The aim of this part of the work was to locate the pressure for which the mean nearest-neighbour distance of Sr2HfTiO6 (P4/mmm) equals 2.137 Å within a tolerance of 0.002 Å. The calculations were carried out with PBEsol in VASP 6.6.1. Since runs are possible only at 0, 4, 8 and 12 GPa, the answer is restricted to these values.

The search started from 4 GPa, which gives a value of 2.122 Å. It is known that pressure usually brings the atoms closer together. As the current result was too low, this pointed to 0 GPa as the next setting, and the run there gave 2.137 Å. This is close enough to the target of 2.137 Å to fall within the tolerance, which ended the search.